# Searching crystals of space group P4/m for a given Young's modulus

Among 14 crystals of space group P4/m, one with a Young's modulus of 129.29 GPa is sought, within 10.00 GPa. The Young's modulus comes from PET-OMat-S runs in UPET 0.3.1, one candidate after the other.

From earlier calculations, the mean nearest-neighbour distance is known for every candidate:

| candidate | mean nearest-neighbour distance (Å) |
|---|---|
| Mg4GaNi5 | 2.55 |
| HfTi5Sn4 | 2.79 |
| Al5Rh4Ru | 2.58 |
| Al5PtRh4 | 2.61 |
| HfNb5B4 | 2.23 |
| Al5CoRh4 | 2.55 |
| Rb2CdSnI6 | 3.21 |
| Li2BiSbO6 | 2.09 |
| Cs2SnPbI6 | 3.35 |
| MgHf11Si8 | 2.62 |
| Li2NbVSe6 | 2.58 |
| Li2TaPO6 | 1.89 |
| Ta5NbB4 | 2.24 |
| Al5Rh4Ir | 2.60 |

The choice is guided by earlier results for crystals of space group P4/m: where the mean nearest-neighbour distance is larger, the Young's modulus is mostly lower.

HfNb5B4 comes first. Its Young's modulus is 373.21 GPa.

That is too high, so the next candidate has a larger mean nearest-neighbour distance: HfTi5Sn4, at 2.79 Å. It gives 139.93 GPa.

The last result is too high. A larger mean nearest-neighbour distance points to Rb2CdSnI6 (3.21 Å), which gives 17.01 GPa.

The search stops here. Judging by the results and the rule that guided the search, a crystal with 129.29 GPa should have a mean nearest-neighbour distance from 2.79 Å to 3.21 Å. No candidate still untried has a mean nearest-neighbour distance in that window. The closest was HfTi5Sn4, with 139.93 GPa.